At which share of B replaced by Al does the mean nearest-neighbour distance of BAs (zinc blende) come to 2.475 Å, within 0.020 Å? We determine this with PET-OMat-S in UPET. Only the settings 0, 25, 50, 75 and 100 % are open to calculation.

A first calculation at 25 % gives 2.179 Å.

The value is too low. With only one run we cannot tell the direction, so we try 0 % as well and obtain 2.086 Å.

The result moves away from the target. A run on the other side, at 50 %, gives 2.239 Å.

This moves toward the target without reaching it, so the next run lies further on, at 100 %. It gives 2.483 Å.

This is close enough to the target of 2.475 Å, which ends the search after four runs.